Among 12 crystals that contain barium, we look for one with a mean nearest-neighbour distance of 2.5733 Å, within 0.0400 Å. Each candidate is calculated in turn with PBEsol in the unnamed plane-wave code. For every candidate, the mean atomic mass is known in advance:

| candidate | mean atomic mass (u) |
|---|---|
| BaAgO2 (P4/mmm) | 69.3 |
| BaS (rock salt) | 84.7 |
| BaSrCa2Nb2O9 (P-3m1) | 42.3 |
| BaMgC4 (Cmmm) | 34.9 |
| Ba2Cu3O5 (Cmmm) | 54.5 |
| Ba3SrMo4O16 (P1) | 47.5 |
| BaZrAl2O6 (P4/mmm) | 37.9 |
| BaSrTiNbO6 (P4/nmm) | 46.2 |
| Ba2SrCaCu4Bi4 (C2/m) | 124.4 |
| BaCrSb2 (I4/mmm) | 108.2 |
| BaO (P6_3/mmc) | 76.7 |
| Ba2RuPbO6 (P4/mmm) | 67.9 |

The choice of candidate follows a pattern seen earlier for crystals that contain barium. Where the mean atomic mass is higher, the mean nearest-neighbour distance is mostly larger as well.

1. The first candidate is Ba2RuPbO6, with a mean nearest-neighbour distance of 2.1876 Å.
2. The last value is too low. A higher mean atomic mass points to BaO, at 76.7 u, which gives 2.5930 Å.

This result lies within the tolerance, which identifies the crystal being searched for.